Crystals that contain lutetium: a search by minimum direct gap

Among 10 crystals that contain lutetium, which one has a minimum direct gap of 1.10 eV, within 0.20 eV? Calculations with mBJ in VASP check one candidate at a time. The geometries used here were relaxed with another method, PBEsol.

Each candidate's mean atomic mass is known in advance. It is given below.

```json
[
  {"candidate": "LuNiSb (half-Heusler)", "mean atomic mass (u)": 118},
  {"candidate": "LuPtSb (half-Heusler)", "mean atomic mass (u)": 164},
  {"candidate": "LuGa2InO6 (R3)", "mean atomic mass (u)": 53},
  {"candidate": "LuPdSb (half-Heusler)", "mean atomic mass (u)": 134},
  {"candidate": "LuScTa2O8 (P2)", "mean atomic mass (u)": 59},
  {"candidate": "LuScO3 (P-3m1)", "mean atomic mass (u)": 54},
  {"candidate": "LuScSi2O7 (C2)", "mean atomic mass (u)": 35},
  {"candidate": "LuTaO4 (P2/c)", "mean atomic mass (u)": 70},
  {"candidate": "LuAl3O6 (R3)", "mean atomic mass (u)": 35},
  {"candidate": "LuPO4 (I4_1/amd)", "mean atomic mass (u)": 45}
]
```

Earlier results for crystals that contain lutetium help here. In these, the minimum direct gap is mostly smaller when the mean atomic mass is higher.

First candidate: LuScTa2O8. Result: 5.40 eV.

Above the target. The next candidate, LuPdSb, has a higher mean atomic mass of 134 u. It gives 1.03 eV.

This is the crystal we were looking for.